Adjusting biaxial strain in the (10-10) plane to reach a target mean nearest-neighbour distance in MoP (WC type)

Using PBEsol in the unnamed plane-wave code, runs on MoP (WC type) are made at several values of biaxial strain in the (10-10) plane until the mean nearest-neighbour distance comes to 2.4658 Å, within 0.0010 Å. Only the settings 0, +1.5, +3 and +4.5 % were available for the calculations.

The series began at 0 %, with a result of 2.4382 Å. The present result is too low, and because stretching a crystal usually moves its atoms apart, the appropriate side of the range is clear. The next run, at +3 %, returned 2.4570 Å. A linear estimate from the last two results places the target near +4.4 %. The run at +4.5 %, the closest setting available, gave 2.4661 Å. The target is thus met within the tolerance, and the search concludes.